Choice of the share of Cl replaced by F for a wanted band gap in ZrCl2 (single layer)

The share of Cl replaced by F is sought at which the band gap of ZrCl2 (single layer) reaches 1.00 eV, within 0.02 eV. This is answered by calculations with LDA in FLEUR MaX-R8.1. The crystal structures were relaxed beforehand with PBEsol. This is a different method. Calculations can be carried out at 0, 33.3, 66.7, 83.3 and 100 %, and at no other settings.

The starting point is 66.7 %. There, 1.26 eV is found. Too high a value is obtained. One run does not show the direction. A second run is therefore made at 33.3 %, with 1.11 eV. A straight line through the last two runs reaches the target at about 9 %. The nearest available setting is 0 %. It gives 0.99 eV. The tolerance is met, so no further runs are needed.